### Mean nearest-neighbour distance of In4GeTe6S (P-3m1) as a function of biaxial strain in the (0001) plane

The target is a mean nearest-neighbour distance of 2.889 Å for In4GeTe6S (P-3m1), within 0.001 Å. To find the biaxial strain in the (0001) plane that gives it, runs with rev-vdW-DF2 in Quantum ESPRESSO 7.5 were made. At present, runs can be set up at -3, -2, -1 and 0 % only.

The first run, at 0 %, gives 2.911 Å. So far the value is too high. Since stretching a crystal usually moves its atoms apart, the next setting lies on the side that corrects this, and -1 % gives 2.902 Å. Drawing a straight line through the last two results puts the target near -2.4 %, so the next run is at -2 %. It gives 2.895 Å. A straight line through the last two runs reaches the target at about -2.9 %. The nearest available setting is -3 %, which gives 2.889 Å. That is close enough to 2.889 Å, so the search stops after four runs.